The aim of this part was to find the strain along [001] under uniaxial stress at which the uniaxial stress of CrAlFeSb (P2_1) reached −3.016 GPa, within 0.300 GPa. To answer this, calculations were run with PBE in the unnamed code. Calculations could be done only for the settings -2, -1, +1 and +2 %, and no values between or beyond these were available.

A first run was made at +2 %. It gave 2.722 GPa. At this point the value was too high. From physics, more stretching needs more tensile stress. Following this, −1 % was run next and gave −1.552 GPa. A straight line through the last two runs reached the target at about −2.0 %. The nearest available setting was −2 %, which gave −3.115 GPa. As this was close enough to −3.016 GPa, the search was finished.